## Adjusting pressure to reach a given Fermi velocity in Pd (fcc)

Task: find the pressure at which the Fermi velocity of Pd (fcc) reaches 2.968 ×10⁵ m/s, within 0.007 ×10⁵ m/s. Calculations with r2SCAN in the unnamed plane-wave code answer this. Runs are possible only at 0, 2, 4, 6 and 8 GPa.

Starting at 0 GPa gives 2.884 ×10⁵ m/s. The opening run at the end of the available range fell short of the target. With one side excluded, 4 GPa is tried next. It gives 2.955 ×10⁵ m/s. The trend is correct but the target is not reached. At 6 GPa: 2.989 ×10⁵ m/s. Look at 4 GPa and 6 GPa. No other setting lies between them. The target of 2.968 ×10⁵ m/s falls between their results. But both results miss the tolerance. So the search ends with 4 GPa as the closest, at 2.955 ×10⁵ m/s. Drawing a straight line between the two results gives about 4.8 GPa.

The following table summarizes each run in the sequence in which it was carried out.

| pressure (GPa) | mean Fermi velocity (×10⁵ m/s) |
|---|---|
| 0 | 2.884 |
| 4 | 2.955 |
| 6 | 2.989 |